Which of 11 crystals that contain gallium has a mean nearest-neighbour distance of 2.01 Å within 0.03 Å? To answer this, the mean nearest-neighbour distance was calculated candidate by candidate using MACE-MPA-0 in MACE 0.3.16. Known values of the mean atomic mass for the candidates are as follows.

| candidate | structure | mean atomic mass (u) |
|---|---|---|
| Li4AlGa3O8 | C2 | 24.49 |
| GaInSiO4 | C2/m | 39.52 |
| GaSbAsN | Pmm2 | 70.10 |
| MgAlGaO4 | Imma | 26.43 |
| Ga2In2AsP3 | Pm | 67.12 |
| YGaO3 | P6_3/mmc | 41.33 |
| ScGa5N6 | R3 | 39.80 |
| GaBi | CsCl type | 139.35 |
| Ga4TeSeS2 | Cm | 68.70 |
| TiGa5Co | P4/mmm | 65.06 |
| AlGa2SbP2 | P3m1 | 58.36 |

Within crystals that contain gallium, earlier results link a higher mean atomic mass to a larger mean nearest-neighbour distance in most cases. The candidates were chosen on this basis.

The calculation for ScGa5N6, taken first, yields 1.97 Å. To raise the result, a candidate with a higher mean atomic mass was selected: AlGa2SbP2, with 58.36 u. It gives 2.43 Å. A straight line through the last two results puts the target at a mean atomic mass of about 41.41 u. Of the remaining candidates, YGaO3 (41.33 u) comes nearest and gives 2.00 Å. The result matches the target of 2.01 Å within the tolerance, so this is the crystal sought.